The question is at which pressure the volume per atom of La2ScAlO6 (P4/mmm) reaches 11.716 Å³, within 0.060 Å³. Calculations with PBE in Quantum ESPRESSO 7.5 answer it. Runs are available only at 0, 5, 10 and 20 GPa.

Starting at 0 GPa, the calculation gives 12.332 Å³.

So far the result is too high. Because pressure lowers the volume per atom, the search moved to 5 GPa. That run gave 11.996 Å³.

The last two runs, joined by a straight line, point to about 9.2 GPa. The next run is at 10 GPa, the nearest setting. It gives 11.704 Å³.

No further runs are needed. The tolerance is met.